At which biaxial strain in the (001) plane does the strain normal to the plane of FeSbO2F2 (C2/c) come to -0.4 %, to within 0.1 %? This is answered here by r2SCAN calculations using VASP 6.6.1. No settings other than -1.6, -0.8, +0.8 and +1.6 % are available for runs.

Starting at +1.6 %, the calculation yields -0.9 %.

The current value being too low, the next setting is taken on the side indicated by the fact that a crystal that is stretched in a plane usually gets thinner across it. At +0.8 %, -0.4 % is found. The target of -0.4 % is thus reached at +0.8 %, with -0.4 %.